At which strain along [11-20] under uniaxial stress does the volume per atom of MgZnSe2 (P3m1) come to 25.34 Å³, within 0.01 Å³? Calculations with PBE in VASP 6.6.1 answer this. Runs are possible at 0, +0.75, +1.5 and +2.25 % only.

A first run at 0 % returns 25.27 Å³.
The value so far is too low. Since stretching a crystal usually gives it more volume, the search moves to +1.5 %, which gives 25.40 Å³.
The last two runs, joined by a straight line, point to about +0.81 %. The search takes +0.75 %, the nearest available, and obtains 25.34 Å³.
This result is close enough to 25.34 Å³, and the search ends after three runs.

The runs above are summarized in the next table, in the order in which they took place.

<table>
<tr><th>strain (%)</th><th>volume per atom (Å³)</th></tr>
<tr><td>0</td><td>25.27</td></tr>
<tr><td>1.5</td><td>25.40</td></tr>
<tr><td>0.75</td><td>25.34</td></tr>
</table>